**Matching a wanted formation energy among crystals that contain niobium**

Candidate by candidate, PBEsol calculations in SIESTA 5.4.2 test 10 crystals that contain niobium for a formation energy within 0.10 eV/atom of -2.59 eV/atom. Earlier calculations already give the mean nearest-neighbour distance of each candidate, listed below.

```
candidate          mean nearest-neighbour distance (Å)
Sr4ScNbSe8 (C2/m)                               2.7060
Nb3Sn (Pm-3n)                                   2.7149
Nb2SiC (P-6m2)                                  2.3566
TaNb2Al7Ni2 (Cm)                                2.6464
K2TaNbO6 (Pmm2)                                 2.1246
Ta3NbSi4 (Pmmm)                                 2.5805
TaNbC2 (P4/mmm)                                 2.2231
NbSiC (P4/nmm)                                  1.9695
TaNbSb2 (C2)                                    2.7837
YNbO4 (Cmmm)                                    2.0204
```

The search draws on a trend in earlier results for crystals that contain niobium. Those with a larger mean nearest-neighbour distance mostly show a higher formation energy. TaNb2Al7Ni2 goes first, with a formation energy of -0.28 eV/atom. To bring the value down, we try YNbO4, with a mean nearest-neighbour distance of 2.0204 Å, which is smaller. It returns -3.24 eV/atom. On a straight line, the target sits at a mean nearest-neighbour distance around 2.1579 Å. We pick K2TaNbO6, whose mean nearest-neighbour distance of 2.1246 Å comes closest, and obtain -2.80 eV/atom. A straight line through the last two results puts the target at a mean nearest-neighbour distance of about 2.1743 Å. Of the remaining candidates, TaNbC2 comes nearest with 2.2231 Å, and it gives -0.70 eV/atom. For a crystal that meets the target of -2.59 eV/atom, the results and the search rule call for a mean nearest-neighbour distance from 2.1246 Å to 2.2231 Å. That is where the search stops, because no untried candidate falls in the range. The closest value so far, -2.80 eV/atom, belongs to K2TaNbO6.